## Finding the strain along [0001] under uniaxial stress that gives Si5Ge4C (R3m) a chosen density

At which strain along [0001] under uniaxial stress does the density of Si5Ge4C (R3m) reach 3.832 g/cm³, within 0.005 g/cm³? Calculations with PBEsol in SIESTA answer this. Calculations are available only at -2, -1, 0, +1 and +2 %.

The first run, at 0 %, gives 3.797 g/cm³.

The value so far is too low. Since stretching a crystal usually lowers its density, the next setting is −1 %, which gives 3.821 g/cm³.

Right direction, not far enough: the next run, at −2 %, gives 3.845 g/cm³.

Between −2 % and −1 % no further setting exists, although the target of 3.832 g/cm³ falls between their results. Neither is close enough. −1 % comes closest, at 3.821 g/cm³, and a straight line through both results reaches the target at roughly −1.5 %.